The question is at which share of P replaced by Sb the lattice parameter a of Zn2PN3 (Cmc2_1) reaches 9.4128 Å, within 0.0090 Å. Calculations with HSE06 in the unnamed code are used to answer it. Calculations are available only at 0, 8.33, 12.5 and 25 %.

A first run at 0 % gives 9.3550 Å.

The opening run, at an outermost setting, returned a value below the target. All remaining candidates lie on one side of it. The search continues with 12.5 %, which gives 9.4404 Å.

Drawing a straight line through the two latest points places the target near 8.5 %. The run is made at 8.33 %, the nearest available setting, and gives 9.4177 Å.

This lies within the tolerance of the target, and the search ends.